Finding the strain along [0001] under uniaxial stress that gives GaAgO2 (R-3m) a chosen volume per atom

The strain along [0001] under uniaxial stress is adjusted until the volume per atom of GaAgO2 (R-3m) lies within 0.010 Å³ of 12.082 Å³. Each run uses WC as implemented in SIESTA. Each calculation must use one of the settings -0.8, 0, +0.8 and +1.6 %. Settings outside this list are not available.

The initial setting is 0 %. It gives 12.112 Å³.

The last result was too high. The correction follows from the fact that stretching a crystal usually gives it more volume. The next run was made at -0.8 %. This gave 12.063 Å³. The target of 12.082 Å³ lies between the results for -0.8 % and 0 %. These two settings are neighbours among those available. Neither result lies within the tolerance. The closer of the two is -0.8 %, with 12.063 Å³. A straight line between the two results reaches the target at about -0.49 %.